Which of 12 crystals that contain lanthanum has an effective electron mass of 2.820 mₑ within 0.060 mₑ? Candidates are calculated one at a time with LDA in VASP 6.6.1.

For each candidate, minimum direct gap is already available from earlier calculations:

```
candidate	minimum direct gap (eV)
LaYTa2O8 (P2)	4.081
KLaSn2O6 (P4/mmm)	2.324
LaScO3 (P-6m2)	1.855
LiLaSn2O6 (Pmm2)	2.274
La2Ag2Ge3O10 (I4/mmm)	0.957
LaLuScAlO6 (R3)	4.577
LaAlO3 (cubic perovskite)	3.545
KLaTi2O6 (Pmm2)	1.989
LaAlO3 (R-3c)	3.915
LaYO3 (Cm)	3.586
La3YO6 (Cm)	3.892
La2SnPbO6 (R3)	2.732
```

The choice of candidate follows a trend seen in earlier results for crystals that contain lanthanum. There, a larger minimum direct gap mostly comes with a larger effective electron mass.

Starting with La2Ag2Ge3O10, the calculated effective electron mass is 0.229 mₑ. To raise the value, a crystal with a larger minimum direct gap is taken: LaLuScAlO6, at 4.577 eV. Its result is 2.834 mₑ. This crystal satisfies the requirement, so no further candidates are checked. Total: two runs.